Which of 12 crystals that contain aluminium has an estimated Vickers hardness of 4.40 GPa, within 0.30 GPa? We calculated the estimated Vickers hardness one candidate at a time with PET-MAD-S 1.6 in UPET. For each candidate the bulk modulus is already known from earlier calculations:

```
candidate       structure  bulk modulus (GPa)
AlInAsP              Pmm2                  67
Al2Ga4In2As5N3         Pm                  87
Al3GaSbAs3             Pm                  62
AlGa2AsN2          C222_1                 133
AlInSbP              P3m1                  57
Al4Sb2AsP              Cm                  61
Al4In2PN5            P3m1                 153
InAlN2               P3m1                 170
Al3SbAsP             P3m1                  64
Al5As2P3            I-4m2                  74
Al5As2P3              R3m                  75
Al3In3Sb4P2          P3m1                  52
```

In earlier results for crystals that contain aluminium, the estimated Vickers hardness was mostly higher where the bulk modulus was higher. The search uses this as a guide. The first candidate is InAlN2, whose estimated Vickers hardness comes out as 12.62 GPa. This is too high, so we turned to a crystal with a lower bulk modulus: AlInSbP, whose bulk modulus is 57 GPa, gives 4.24 GPa. With this the target of 4.40 GPa is met within the tolerance, and this crystal is the answer.